A search over strain along [001] under uniaxial stress for a chosen maximum zone-centre phonon frequency without LO shift of Zr2HfTiO8 (C222)

This search concerned the strain along [001] under uniaxial stress needed for Zr2HfTiO8 (C222) to reach a maximum zone-centre phonon frequency without LO shift of 813.8 cm⁻¹, within 0.6 cm⁻¹. The maximum zone-centre phonon frequency without LO shift was calculated with r2SCAN, using the unnamed code. Only the settings -1.6, -0.8, 0, +0.8 and +1.6 % were available for the runs.

The search began at 0 %, which gave 820.2 cm⁻¹.

The value lay above the target, but one run did not indicate the direction of change. A second run at +1.6 % gave 814.0 cm⁻¹. Since this fell within the tolerance, the search stopped after two runs.